**Target effective electron mass: a search among crystals of three elements**

We are looking among 13 crystals of three elements for one with an effective electron mass of 0.398 mₑ, give or take 0.030 mₑ. Candidates are calculated one by one with MS0 in VASP 6.6.1.

For each candidate, the minimum direct gap from earlier calculations is listed below.

| candidate | minimum direct gap (eV) |
|---|---|
| LuGaO3 (R-3c) | 4.329 |
| YGaO3 (R-3c) | 4.586 |
| ScGaO3 (R-3c) | 4.295 |
| WMoSe6 (P4/n) | 0.797 |
| Zn2HgS3 (R3m) | 1.105 |
| Si5GeSn2 (Cmm2) | 0.626 |
| LiScO2 (P6_3/mmc) | 4.410 |
| TiIrAs (half-Heusler) | 0.790 |
| In3AsP2 (Imm2) | 0.616 |
| GeSiC2 (P3m1) | 3.771 |
| Mg3Zn2O5 (R-3m) | 3.396 |
| TiInAu (half-Heusler) | 1.044 |
| HfInAu (half-Heusler) | 1.016 |

Within crystals of three elements, the effective electron mass is mostly larger when the minimum direct gap is larger, based on earlier results. We lean on that here. First up is LiScO2, with an effective electron mass of 0.587 mₑ. Above target, so on to Mg3Zn2O5, where the minimum direct gap is smaller (3.396 eV). It gives 0.311 mₑ. The straight line through the two most recent results hits the target at about 3.716 eV in minimum direct gap. Nearest remaining is GeSiC2, at 3.771 eV, giving 0.393 mₑ. This is the crystal we were looking for, so the search stops after three runs.